### Finding the strain along [0001] under uniaxial stress that gives AlN (wurtzite) its target mean nearest-neighbour distance

At which strain along [0001] under uniaxial stress does the mean nearest-neighbour distance of AlN (wurtzite) hit 1.8895 Å, within 0.0004 Å? We find out by running PBE+D3(BJ) calculations in SIESTA. The settings available for runs are -1.2, 0, +1.2 and +2.4 %, and only those.

At 0 %, the first result is 1.8919 Å.

So far the result is too high. We know that stretching a crystal usually moves its atoms apart, so that points to −1.2 % as the next setting. It gives 1.8894 Å. Close enough to the target of 1.8895 Å, so we are done after two runs.